The search is for one of 10 crystals of three elements with an entropy at 298 K of 32.9 J/(K·mol of atoms), give or take 1.0 J/(K·mol of atoms). Each candidate is calculated in turn with PET-OMAD-S in UPET 0.3.1. Here is the known mean atomic mass for each candidate:

```
candidate	structure	mean atomic mass (u)
LaAlGe	I4_1md	80
Zn2BeS3	P3m1	39
SnPb2Se3	P-3m1	128
AlGa2N3	I-4m2	35
Zn2SeS	P3m1	60
VCoSi	half-Heusler	46
Al3As2P	I-4m2	44
Rb4IBr3	Pm-3m	89
AlIn2Sb3	Imm2	104
Ga3BAs4	P-43m	65
```

Earlier results for crystals of three elements offer a useful guide: those with a higher mean atomic mass mostly have a higher entropy at 298 K as well.

1. Our first calculation, for Zn2BeS3, gives 24.9 J/(K·mol of atoms).
2. That falls short of the target, which points to a higher mean atomic mass. The choice is Zn2SeS, with a mean atomic mass of 60 u, and it comes out at 33.0 J/(K·mol of atoms).

With this result, the search is over: this is the crystal we wanted, found after two runs.